Out of 12 crystals of two elements, I want one whose mean nearest-neighbour distance comes to 3.42 Å within 0.05 Å. The calculations use HSE06 in VASP 6.6.1, and I do them for one candidate at a time.

Known values of the mean atomic mass for all candidates:

| candidate | structure | mean atomic mass (u) |
|---|---|---|
| CdP2 | Pna2_1 | 58.1 |
| MgTe | wurtzite | 76.0 |
| MgSe | wurtzite | 51.6 |
| BaSe | CsCl type | 108.2 |
| Ta2O5 | C2/m | 63.1 |
| GaRu | CsCl type | 85.4 |
| YAs | rock salt | 81.9 |
| CdO | P6_3/mmc | 64.2 |
| AlO | Immm | 21.5 |
| SiO2 | P6_222 | 20.0 |
| InAs | wurtzite | 94.9 |
| SiN | Pnnm | 21.0 |

I picked the candidate using earlier results for crystals of two elements, where the mean nearest-neighbour distance is mostly larger when the mean atomic mass is higher.

The first candidate is YAs, with a mean nearest-neighbour distance of 2.90 Å. That is too low, so the next candidate should have a higher mean atomic mass. I chose BaSe, whose mean atomic mass is 108.2 u. It gives 3.44 Å. That is within tolerance of the target, so this is the crystal the search was for.